The aim of this search is to find which of 8 films with (100) faces has an ionisation energy of 4.489 eV, within 0.100 eV. The ionisation energy is calculated with PBEsol in GPAW 26.7.0 for one candidate at a time. Structural relaxation had been carried out with r2SCAN before the properties were calculated.

The following table collects the band gap of every candidate, taken from earlier calculations.

| candidate | crystal structure | film | band gap (eV) |
|---|---|---|---|
| Li2GeO3(100) | Cmc2_1 | 14.5 Å | 3.8 |
| ZrHfTi2O8(100) | Imm2 | 10.1 Å | 1.8 |
| Si2Sn(100) | I-4m2 | 6.1 Å, H-capped | 1.0 |
| SiO2(100) | rutile | 10.5 Å | 4.7 |
| LaLuO3(100) | P2_1/m | 11.9 Å | 3.3 |
| AlInAsP(100) | Pmn2_1 | 4.1 Å | 1.9 |
| Cd3SeS2(100) | Imm2 | 6.3 Å | 1.7 |
| SiGe(100) | Ama2 | 9.8 Å, H-capped | 0.9 |

For films with (100) faces, it is known from earlier results that the band gap and the ionisation energy mostly rise together: those with a larger band gap tend to have a higher ionisation energy. This served as a guide in choosing.

1. Starting with Cd3SeS2(100), the calculated ionisation energy is 5.841 eV.
2. This is too high, so a crystal with a smaller band gap is tried next: SiGe(100), whose band gap is 0.9 eV. It gives 4.460 eV.

The result agrees with the target of 4.489 eV within the tolerance, and the search among the crystals ends here.